# Pressure as a control parameter for the change in volume per atom of InCu3O2 (R-3m)

For InCu3O2 (R-3m), the pressure is sought at which the change in volume per atom comes to -5.8 %, with a tolerance of 0.6 %. Each run is a PET-OMAD-S calculation in UPET. Calculations are available only at 2.5, 5, 7.5 and 10 GPa.

The initial run is made at 5 GPa and gives -7.3 %. The value falls short of the target, but one run alone does not reveal the direction to go. A second run at 10 GPa gives -12.1 %. From a linear estimate through the last two points, the target lies at about 3.4 GPa. The next run therefore uses 2.5 GPa and gives -4.1 %. The neighbouring settings 2.5 GPa and 5 GPa give results on either side of -5.8 %, both outside the tolerance. No setting in the search satisfies it. The best available is 5 GPa, with -7.3 %, while a linear estimate puts the target at about 3.8 GPa.